## HfO2 (P4_2/nmc): finding the right biaxial strain in the (001) plane for a target minimum direct gap

This search looks for the biaxial strain in the (001) plane that brings the minimum direct gap of HfO2 (P4_2/nmc) to 6.327 eV (tolerance 0.030 eV). Calculations use HSE06@PBE in GPAW 26.7.0. The crystal structures were relaxed beforehand with LDA. The available settings are limited to 0, +0.75, +1.5 and +2.25 %, and the answer must be sought among these.

At 0 % the first run comes out at 6.629 eV. Since the first run already used an extreme setting and its value was too high, the search can only move one way. +1.5 % is next and gives 6.393 eV. A straight line through the last two runs hits the target at about +1.92 %. The nearest available setting is +2.25 %, which gives 6.221 eV. The target of 6.327 eV falls between the results for +1.5 % and +2.25 %, two neighbouring settings, but neither is within the tolerance. The closest is +1.5 %, at 6.393 eV. A straight line between the two results reaches 6.327 eV at about +1.79 %.